Which of 13 films with (100) faces that contain antimony has a work function of 4.89 eV, within 0.03 eV? The work function is calculated with PBEsol in VASP, one candidate at a time. Earlier calculations give the following values of mean nearest-neighbour distance for the candidates.

| candidate | crystal structure | film | mean nearest-neighbour distance (Å) |
|---|---|---|---|
| InNi2Sb(100) | Pmn2_1 | 5.7 Å | 2.528 |
| LaCuSb2(100) | P4/nmm | 4.3 Å | 2.753 |
| Ag3Sb(100) | Pmmn | 12.0 Å | 2.907 |
| Ge2Sn3Sb5(100) | – | 15 Å, Ge at the surface | 2.932 |
| Al4BSb5(100) | Imm2 | 6.3 Å | 2.504 |
| In2SbN(100) | – | 12 Å, N at the surface | 2.540 |
| Ca4SbPO(100) | I4mm | 11.3 Å | 2.537 |
| LaPd2Sb2(100) | P4/nmm | 6.9 Å | 2.736 |
| BeAuSb(100) | P6_3mc | 8.7 Å | 2.384 |
| Ga5Sb4As(100) | I-4 | 4.8 Å | 2.654 |
| Os3Sb4P2(100) | – | 9 Å, P at the surface | 2.421 |
| CuAg2Sb(100) | Pmn2_1 | 9.2 Å | 2.703 |
| Ga5Bi2Sb3(100) | – | 14 Å, Bi at the surface | 2.822 |

For films with (100) faces that contain antimony, earlier results suggest that a larger mean nearest-neighbour distance usually comes with a smaller work function, so the choice follows that trend.

The first candidate is Ga5Bi2Sb3(100). Its work function comes out as 4.19 eV. The value is too low. Moving to a smaller mean nearest-neighbour distance, we calculate In2SbN(100), whose mean nearest-neighbour distance is 2.540 Å, and obtain 4.91 eV. The search ends here after two runs: this crystal meets the target.